We wish to determine the pressure that brings the band gap of CdS (zinc blende) to 1.18 eV, to within 0.01 eV. The calculations are made in ABINIT with PBEsol. Only the settings 0, 2, 4 and 8 GPa are available for the calculations.

At 0 GPa, the calculated value is 0.99 eV.

With the first run at an end of the range and its result too low, the remaining candidates lie on one side. 2 GPa is run next and gives 1.05 eV.

If we draw a straight line through the last two runs, it meets the target at roughly 6.3 GPa. We therefore take the nearest available setting, 8 GPa, and obtain 1.18 eV.

This lies within the tolerance, and we stop the search at this point.